The question was what biaxial strain in the (110) plane brings the mean nearest-neighbour distance of GePb (zinc blende) to 2.798 Å, give or take 0.001 Å. I searched for the answer with PET-OMat-S in UPET. I can't choose the setting freely. The runs can be done at 0, +0.75, +1.5 and +2.25 % and at no other values.

My first run, at 0 %, gave 2.792 Å.

The last result was too low, and since stretching a crystal usually moves its atoms apart, +1.5 % was the sensible next setting. That run gave 2.804 Å.

A straight line through the last two runs reaches the target at about +0.75 %. The nearest setting I could use was +0.75 %, and it gave 2.799 Å.

That falls within the tolerance, so I did not need further runs. It took three runs in all.